## A wanted mean nearest-neighbour distance sought among crystals that contain calcium

Among 10 crystals that contain calcium, one with a mean nearest-neighbour distance of 3.033 Å, within 0.040 Å, is sought. The mean nearest-neighbour distance is calculated for one candidate after another with PBE in VASP.

The table below gives the mean atomic mass, which is known beforehand for each candidate.

```
candidate      structure  mean atomic mass (u)
Ba3CaF8            Pm-3m                    50
Ca2ZnSn             Amm2                    66
Ca2Li2AsP           Pmm2                    33
Na2Ca6BiSbO12        R-3                    37
CaMgF4              Cmmm                    23
CaLi2PbO4          I-42m                    41
SrCaRe2Bi4          P4mm                   167
CaV4Mn3O12          Im-3                    30
BaCaTi2O6          P-6m2                    37
CaMn2As2           P-3m1                    60
```

The choice is guided by earlier results for crystals that contain calcium, in which those with a higher mean atomic mass mostly have a larger mean nearest-neighbour distance.

1. For Na2Ca6BiSbO12, taken first, the mean nearest-neighbour distance is found to be 2.173 Å.
2. The result falls short of the target, and a candidate with a higher mean atomic mass is therefore chosen, namely SrCaRe2Bi4 (167 u). It yields 3.017 Å.

This crystal is therefore the one sought, and the search is ended.